Which of 10 crystals that contain magnesium has a maximum zone-centre phonon frequency without LO shift of 303 cm⁻¹, within 20 cm⁻¹? The maximum zone-centre phonon frequency without LO shift is calculated with LDA in VASP 6.6.1, one candidate at a time. The volume per atom of each candidate, known from earlier calculations, is listed below.

```
candidate      structure  volume per atom (Å³)
LiMgN       half-Heusler                   9.9
Mg2CdHg2S5         I-4m2                  23.5
MgTiO3               R-3                   9.9
MgZrInIr           F-43m                  17.2
MgZn2O3             P3m1                  11.4
NaMgP             P6_3mc                  23.5
Mg5ZnO6            P-3m1                   9.1
MgSb2             I4/mcm                  24.2
MgZn2Se3            P3m1                  22.9
TmMg           CsCl type                  25.9
```

Within crystals that contain magnesium, earlier results show volume per atom and maximum zone-centre phonon frequency without LO shift mostly moving in opposite directions, a larger volume per atom with a lower maximum zone-centre phonon frequency without LO shift. This guides the search.

1. Starting with MgZn2O3 gives a maximum zone-centre phonon frequency without LO shift of 605 cm⁻¹.
2. The value lies above the target, so MgZn2Se3 is chosen for its larger volume per atom, 22.9 Å³. It yields 318 cm⁻¹.

This is within the tolerance, and the search stops at this crystal after two runs.